Search among crystals of space group P4/mmm for a crystal with a given transverse speed of sound

The question is which of 9 crystals of space group P4/mmm has a transverse speed of sound of 5.540 km/s, within 0.090 km/s. I calculate the transverse speed of sound for one candidate at a time with PBE in VASP 6.6.1. Known values of the mean nearest-neighbour distance, from earlier calculations, for each candidate:

| candidate | mean nearest-neighbour distance (Å) |
|---|---|
| Sc3GaN4 | 2.193 |
| Al5Ni3Cu2 | 2.516 |
| TaCo2Ru | 2.635 |
| NaInS | 2.710 |
| CaTiSO2 | 2.213 |
| Al2NiCu | 2.525 |
| TiCrCN | 2.080 |
| TiAlCo2 | 2.530 |
| NbVC2 | 2.167 |

In earlier results for crystals of space group P4/mmm, the ones with a larger mean nearest-neighbour distance have mostly shown a lower transverse speed of sound. This guides which candidate I try next.

1. Run 1: CaTiSO2, with a transverse speed of sound of 4.633 km/s.
2. The value is below the target. I move to TiCrCN, whose mean nearest-neighbour distance is smaller (2.080 Å), and obtain 5.589 km/s.

The result is close enough to 5.540 km/s, so this crystal is my answer.